This section describes a search among 13 crystals of three elements for a band gap of 1.44 eV, with a tolerance of 0.05 eV. Calculations are performed with rev-vdW-DF2 in VASP, one candidate at a time.

Earlier calculations provide the formation energy for each candidate. These values are collected below.

| candidate | formation energy (eV/atom) |
|---|---|
| B3AsN2 (C2/m) | -0.50 |
| Si2GeC (Pmm2) | 0.38 |
| GaB7N8 (Imm2) | -0.94 |
| Au2ICl (Amm2) | -0.02 |
| MgGeO2 (Cm) | -1.96 |
| W4Te3Se5 (Cm) | -0.35 |
| WTeS (Pm) | -0.46 |
| ReMoS4 (Cc) | -0.73 |
| Pb2SeS (R-3m) | -0.62 |
| MgSnN2 (P3m1) | -0.38 |
| CrPI (R3m) | 0.02 |
| SrSnS3 (R3m) | -0.93 |
| WMoO6 (Pmn2_1) | -2.15 |

The choice of candidates is guided by earlier results for crystals of three elements, in which a higher formation energy mostly goes with a smaller band gap. The calculation of CrPI is carried out first and gives 0.00 eV. The last result falls short of the target. A candidate with a lower formation energy is therefore calculated: MgGeO2 (-1.96 eV/atom), which yields 1.43 eV. With this result inside the tolerance, the crystal is identified as the one sought, after two runs.